A target maximum zone-centre phonon frequency without LO shift among crystals of space group I4/mmm that contain gold

Among 14 crystals of space group I4/mmm that contain gold, one with a maximum zone-centre phonon frequency without LO shift of 292.5 cm⁻¹ is sought, within 20.0 cm⁻¹. The maximum zone-centre phonon frequency without LO shift comes from PBEsol runs in the unnamed code, one candidate after the other.

The mean atomic mass of each candidate is already known:

\begin{tabular}{lr}
\hline
candidate & mean atomic mass (u) \\
\hline
AlAu2 & 140.3 \\
AgAuSn & 141.2 \\
V8Au & 67.2 \\
AlCu5Au2 & 92.3 \\
Au2Pb3O5F2 & 94.5 \\
Nb2Au3 & 155.3 \\
Ta8Au & 182.7 \\
Hf2Au & 184.7 \\
CuAu2 & 152.5 \\
CuAuSn & 126.4 \\
Ba3Au2O6 & 82.0 \\
LiAu8 & 175.9 \\
NiAuSn & 124.8 \\
Nb8Au & 104.5 \\
\hline
\end{tabular}

Earlier results for crystals of space group I4/mmm that contain gold show that those with a higher mean atomic mass mostly have a lower maximum zone-centre phonon frequency without LO shift. This guides the choice of candidate. The first candidate is Nb2Au3, with a maximum zone-centre phonon frequency without LO shift of 203.8 cm⁻¹. Since the value is too low, CuAuSn is tried next for its lower mean atomic mass of 126.4 u. It gives 182.7 cm⁻¹. Contrary to the guide, CuAuSn moves the result away from the target. Other factors besides the mean atomic mass matter here. The search continues. Since the value is too low, AlCu5Au2 is tried next for its lower mean atomic mass of 92.3 u. It gives 297.2 cm⁻¹. That matches 292.5 cm⁻¹ within the tolerance. The search stops after three runs.